Our goal is a crystal with a density of 6.6 g/cm³, allowing 0.1 g/cm³ either way. There are 10 crystals that contain tantalum to choose from, and each calculation, done with PBE in the unnamed plane-wave code, covers one of them. Each candidate's mean atomic mass is known in advance and listed here.

| candidate | structure | mean atomic mass (u) |
|---|---|---|
| Hf3Ta3Sb2 | Pmm2 | 165.2 |
| Zr2HfTaNb2N6 | P3m1 | 67.6 |
| LuTaO4 | C2/c | 70.0 |
| TaSeO | Cmmm | 92.0 |
| TaCo8NiW2 | Pmm2 | 89.9 |
| Ta3NbP4 | C2 | 95.0 |
| Ta4SbAs3O16 | P2 | 55.3 |
| ZrTaNbN3 | P3m1 | 67.9 |
| TaNbRu2 | P4/mmm | 119.0 |
| TaSnPb2O6 | P4/mmm | 81.0 |

This trend holds for crystals that contain tantalum in earlier results: a higher mean atomic mass mostly comes with a higher density. It helps us decide which candidate to try. Our first calculation is for ZrTaNbN3, and it gives a density of 10.1 g/cm³. Since the result exceeds the target, the next candidate has a lower mean atomic mass. This is Ta4SbAs3O16 (55.3 u), which gives 6.6 g/cm³. This crystal meets the target, and we have found it after two runs.